The aim is to identify one of 10 crystals of two elements with an entropy at 298 K of 56.13 J/(K·mol of atoms), accurate to 0.30 J/(K·mol of atoms), and r2SCAN calculations in VASP 6.6.1 are carried out candidate by candidate.

The volume per atom of each candidate is known from earlier calculations and is listed in the following table.

| candidate | volume per atom (Å³) |
|---|---|
| V2Sn (I4/mmm) | 15.7 |
| InP (wurtzite) | 25.7 |
| VMo (Cmmm) | 14.5 |
| Mg2Ge (P4/nmm) | 20.2 |
| AlB2 (P6/mmm) | 8.4 |
| Ga2Ru (Fddd) | 14.0 |
| HgTe (P3_221) | 32.8 |
| TaMo (Cmmm) | 16.7 |
| La2O3 (R-3c) | 17.6 |
| GaP (P4_2/mnm) | 21.3 |

The choice of candidates was guided by earlier results for crystals of two elements, in which a larger volume per atom is mostly accompanied by a higher entropy at 298 K. Calculated first, TaMo has an entropy at 298 K of 32.61 J/(K·mol of atoms). Since the target is undershot, the next candidate is HgTe, whose volume per atom is larger at 32.8 Å³, and it returns 56.26 J/(K·mol of atoms). As this result meets the target within the tolerance, this crystal is the one being looked for, and the search was complete after two runs.